Using PBE in VASP 6.6.1, the substitution energy is calculated for candidates from a set of 10 gallium-doped crystals, one after another, until one reaches 0.511 eV within 0.050 eV.

From earlier calculations, the change in volume per atom is known for every candidate. The values are shown below.

```
candidate  crystal structure                      defect  change in volume (%)
AlIn2As3               I-4m2  Ga-doped, cell of 30 atoms                   0.2
AlCo2Si2               P-3m1  Ga-doped, cell of 30 atoms                   0.2
Ti4Si3Ge                Fmmm  Ga-doped, cell of 32 atoms                  -0.1
SiGe2SnO8               Cmm2  Ga-doped, cell of 24 atoms                   1.4
Al4CuIr                 I422  Ga-doped, cell of 24 atoms                   1.5
Si5Ge                   Imm2  Ga-doped, cell of 30 atoms                   0.5
Si3Ge                   R-3m  Ga-doped, cell of 32 atoms                   0.1
Li6ZnO4             P4_2/nmc  Ga-doped, cell of 44 atoms                   1.6
Zn2SiSnO6                 R3  Ga-doped, cell of 40 atoms                   1.1
SrPt2            cubic Laves  Ga-doped, cell of 24 atoms                   0.2
```

Earlier results for gallium-doped crystals indicate that the change in volume per atom and the substitution energy mostly rise together. Candidates with a larger change in volume per atom are therefore expected to have a higher substitution energy. The first calculation is made for Ga-doped Li6ZnO4 and yields 1.182 eV. This is too high, so the next candidate should have a smaller change in volume per atom: Ga-doped Zn2SiSnO6, with 1.1 %. It gives 0.656 eV. Because the last result is too high, the search moves to a crystal with a smaller change in volume per atom, namely Ga-doped Si5Ge (0.5 %). The result is 0.506 eV. That result is within the tolerance, so this is the crystal that was sought.